Which of 14 crystals that contain oxygen has a volume per atom of 10.32 Å³, within 0.20 Å³? To answer this, the volume per atom is computed for each candidate in turn, with TPSS in VASP 6.6.1. For each candidate, the mean atomic mass is known in advance. The values are:

| candidate | mean atomic mass (u) |
|---|---|
| BaCaZrTiO6 (F-43m) | 41.25 |
| FeO (rock salt) | 35.92 |
| InAu7O4 (C2/m) | 129.80 |
| LaTiAlSnO6 (F-43m) | 42.85 |
| Sc2AlGaO6 (R3) | 28.26 |
| ReO3 (ReO3 type) | 58.55 |
| Sr2PdO3 (Immm) | 54.94 |
| NaCu3O2 (R-3m) | 40.94 |
| Y4HfTi2SnO14 (C2/m) | 44.21 |
| BaCaTi2O6 (Amm2) | 36.91 |
| SrTa2PbO6 (P4/mmm) | 75.27 |
| Y2Si2O7 (C2/m) | 31.45 |
| MoO2 (P4_2/mnm) | 42.65 |
| CaTi2PbO6 (I-42m) | 43.90 |

In selecting candidates, use was made of the observation that crystals that contain oxygen with a higher mean atomic mass mostly have a larger volume per atom, according to earlier results. Starting with Sr2PdO3, the calculated value is 15.25 Å³. The result lies above the target, so Sc2AlGaO6, whose mean atomic mass is lower at 28.26 u, is calculated next. It yields 10.38 Å³. As the result lies within the tolerance, the search ended with this crystal.